For B4AsP2N (Amm2), the mean nearest-neighbour distance depends on the pressure. The search seeks a mean nearest-neighbour distance of 1.7965 Å, within 0.0020 Å. The calculations use CP2K with PBE. The possible settings are 0, 4, 8 and 12 GPa. Values between them were not calculated.

At 4 GPa, the first result is 1.7915 Å. The last result was too low. In general, pressure usually brings the atoms closer together. This led to 0 GPa as the next setting, with a result of 1.8038 Å. Between the neighbouring settings 0 GPa and 4 GPa, the result crosses the target of 1.7965 Å. Both results remain outside the tolerance. Of the two, 4 GPa comes closest, with 1.7915 Å. By a straight line, the target would be reached at about 2.4 GPa.